Question: which of 8 crystals that contain barium has a Debye temperature of 586.2 K, within 3.0 K? The Debye temperature is calculated one candidate at a time with PBEsol+U in the unnamed plane-wave code. Candidates with their known mean atomic mass:

\begin{tabular}{lrr}
\hline
candidate & structure & mean atomic mass (u) \\
\hline
Ba2ZrSnO6 & P4/mmm & 58.06 \\
BaSrZrTiO6 & F-43m & 46.00 \\
Ba2ZrHfO6 & P4/mmm & 64.04 \\
BaCaZr2O6 & Fm-3m & 45.59 \\
Ba2ZrTiO6 & P4/mmm & 50.97 \\
BaSrHfTiO6 & Pmmm & 54.73 \\
BaCaHf2O6 & Fm-3m & 63.04 \\
BaSrHf2O6 & Cmmm & 67.79 \\
\hline
\end{tabular}

Among crystals that contain barium, a higher mean atomic mass has mostly gone with a lower Debye temperature in earlier results. The search uses this to pick candidates. First candidate: Ba2ZrTiO6, Debye temperature 569.2 K. Below target. Next is BaSrZrTiO6, with a lower mean atomic mass of 46.00 u: 587.1 K. Result for BaSrZrTiO6: 587.1 K, which meets the target.